# Screening crystals with the zinc-blende structure for a target minimum direct gap

Calculations with G0W0@PBEsol in VASP, done for one candidate at a time, are used to find which of 16 crystals with the zinc-blende structure has a minimum direct gap of 5.511 eV, within 0.200 eV. All calculations use structures relaxed beforehand with PBEsol.

Known values of mean atomic mass for all candidates:

```json
[
  {"candidate": "BeSe", "mean atomic mass (u)": 44.0},
  {"candidate": "BaO", "mean atomic mass (u)": 76.7},
  {"candidate": "CdSe", "mean atomic mass (u)": 95.7},
  {"candidate": "HfC", "mean atomic mass (u)": 95.3},
  {"candidate": "CdS", "mean atomic mass (u)": 72.2},
  {"candidate": "ZnSe", "mean atomic mass (u)": 72.2},
  {"candidate": "MgSe", "mean atomic mass (u)": 51.6},
  {"candidate": "ZnS", "mean atomic mass (u)": 48.7},
  {"candidate": "ZnTe", "mean atomic mass (u)": 96.5},
  {"candidate": "MgS", "mean atomic mass (u)": 28.2},
  {"candidate": "AlP", "mean atomic mass (u)": 29.0},
  {"candidate": "CuI", "mean atomic mass (u)": 95.2},
  {"candidate": "BSb", "mean atomic mass (u)": 66.3},
  {"candidate": "GaP", "mean atomic mass (u)": 50.3},
  {"candidate": "SiC", "mean atomic mass (u)": 20.0},
  {"candidate": "CuCl", "mean atomic mass (u)": 49.5}
]
```

In earlier results for crystals with the zinc-blende structure, those with a higher mean atomic mass were mostly the ones with a smaller minimum direct gap. This is used to pick the next candidate.

The first candidate is BaO, with a minimum direct gap of 4.852 eV.

Since the result is too low, the next candidate has a lower mean atomic mass. BSb, with 66.3 u, gives 3.309 eV.

The result for BSb moved away from the target, against the rule of thumb, so the mean atomic mass is not all that counts. The search continues. The next candidate, AlP, has a lower mean atomic mass (29.0 u), as the last result was too low. It gives 4.158 eV.

For SiC, chosen for its lower mean atomic mass of 20.0 u after a result that was too low, the calculation gives 5.613 eV.

Since the result falls within the tolerance of the target, this crystal is the answer and the search ends.